### Finding the strain along [001] under uniaxial stress at which BaCl2 (fluorite) reaches a target band gap

We search for the strain along [001] under uniaxial stress at which the band gap of BaCl2 (fluorite) equals 9.619 eV within 0.004 eV, using GLLB-SC in GPAW 26.7.0. The structures used here come from an earlier relaxation with PBEsol. Runs can only be done at 0, +0.5, +1 and +1.5 %. Nothing in between is available.

A first run at +1 % gives a value of 9.648 eV. The value is above the target. To find the direction, a second run is made at +0.5 %, giving 9.677 eV. A straight line through the last two runs reaches the target at about +1.50 %. The nearest available setting is +1.5 %, which gives 9.618 eV. This lies within the tolerance, and the search ends.